Finding the biaxial strain in the (0001) plane that gives GaAlN2 (P3m1) a chosen elastic constant C13

Our aim is an elastic constant C13 of 92.04 GPa for GaAlN2 (P3m1), within 1.00 GPa, by choosing the biaxial strain in the (0001) plane. We find the right setting through PBEsol calculations done with Quantum ESPRESSO. For this question, results are available only for -2.4, -1.2, 0, +1.2 and +2.4 %.

We begin at -2.4 %, which gives 113.26 GPa. Too high at the first, end-of-range setting. That leaves settings on one side only. The next, 0 %, gives 98.34 GPa.

A linear estimate from the last two runs points to about +1.0 %. The nearest setting we can use is +1.2 %, and it gives 91.97 GPa. This is within the tolerance, so the search ends here.

To close, the runs are set out below in the sequence in which they were done.

| strain (%) | C13 (GPa) |
|---|---|
| -2.4 | 113.26 |
| 0 | 98.34 |
| 1.2 | 91.97 |